We want the strain along [001] under uniaxial stress that brings the minimum direct gap of Si2N2O (Cmc2_1) to 4.93 eV, allowing 0.01 eV either way. Calculations with PBE in VASP 6.6.1 settle this. The workflow supports runs at -1, -0.5, 0, +0.5 and +1 % and at no other settings.

To begin with, we calculate at -0.5 % and get 4.95 eV. We are above the target but do not yet know which way to go, so we also run at +0.5 %. That gives 4.88 eV. Drawing a straight line through the last two results puts the target at about -0.21 %. We run at 0 %, the closest setting available, and get 4.92 eV. That falls within the tolerance, which finishes the search after three runs.